The question here is at which pressure the minimum optical phonon frequency of Sn3Se2S (P-3m1) comes to 58.45 cm⁻¹, to within 2.00 cm⁻¹. Calculations with MACE-MPA-0 in MACE 0.3.16 are used to find it. We are restricted here to a fixed set of settings, namely 0, 1.5, 3 and 4.5 GPa.

We start with 0 GPa and obtain 24.01 cm⁻¹. Since the first run sat at an extreme setting and gave too low a value, only one direction is left to search. The next run used 3 GPa. It gave 61.94 cm⁻¹. The results at 0 GPa and 3 GPa bracket the target. A run at 1.5 GPa, in between, gives 54.33 cm⁻¹. The search ends without a matching setting. The settings 1.5 GPa and 3 GPa are neighbours, and the target of 58.45 cm⁻¹ lies between their results, but neither result falls within the tolerance. The closer of the two is 3 GPa, with 61.94 cm⁻¹. A straight line between the two results would reach the target at about 2.3 GPa.